Among 10 crystals of three elements, we look for a mean nearest-neighbour distance of 2.4642 Å, allowing a tolerance of 0.0200 Å. The mean nearest-neighbour distance is computed with r2SCAN in the unnamed plane-wave code, one candidate at a time. The mean atomic mass of each candidate is already known and is listed below.

```
candidate                  mean atomic mass (u)
Ca3ZnO (Pm-3m)                               40
CsZnF3 (cubic perovskite)                    51
NiCuSn2 (P-3m1)                              90
Ir3Ru3W2 (P-6m2)                            156
ScPO4 (I-4)                                  23
In2AuSn (P-6m2)                             136
GaAlP2 (Pmc2_1)                              40
Y2Si2Se7 (C2/m)                              72
CuPt2Mo2 (I4mm)                             129
Zr2HfS6 (P-3m1)                              61
```

For crystals of three elements, earlier results indicate that the mean nearest-neighbour distance is mostly larger when the mean atomic mass is higher. The search makes use of this.

The first candidate is Ir3Ru3W2, with a mean nearest-neighbour distance of 2.6963 Å.

Since the result is too high, the next candidate should have a lower mean atomic mass. We choose CuPt2Mo2, with 129 u, and obtain 2.6897 Å.

With the result above the target, we continue with NiCuSn2, whose mean atomic mass is lower at 90 u. It gives 2.5703 Å.

From the last two results, a linear estimate suggests a mean atomic mass of about 55 u. We therefore calculate CsZnF3, whose mean atomic mass of 51 u is the closest left, and obtain 2.2831 Å.

A straight line through the last two results puts the target at a mean atomic mass of about 76 u. Of the crystals left, Y2Si2Se7 comes nearest, with 72 u, and gives 2.3647 Å.

The search ends here without a match for the target of 2.4642 Å. The results obtained so far, read alongside the guiding rule, indicate that the wanted crystal should have a mean atomic mass between 72 u and 90 u. No candidate that remains untried has a mean atomic mass in this interval. Of the crystals computed, Y2Si2Se7 came closest, with a value of 2.3647 Å.